Which strain along [001] under uniaxial stress gives Zr2HfTiSi4 (Pm) a density of 6.367 g/cm³? A result within 0.007 g/cm³ counts as a hit. Runs are made with PBE in VASP 6.6.1. Settings in between cannot be run. The allowed settings are -2, -1, 0, +1 and +2 %.

The first setting tried is 0 %. It yields 6.386 g/cm³.

So far the result is too high. Since stretching a crystal usually lowers its density, we move to +1 %. The result is 6.350 g/cm³.

The settings 0 % and +1 % are neighbours. The target of 6.367 g/cm³ lies between their results. Neither result is within the tolerance. The closer one is +1 %, with 6.350 g/cm³. A straight line between the two results reaches 6.367 g/cm³ at about +0.5 %.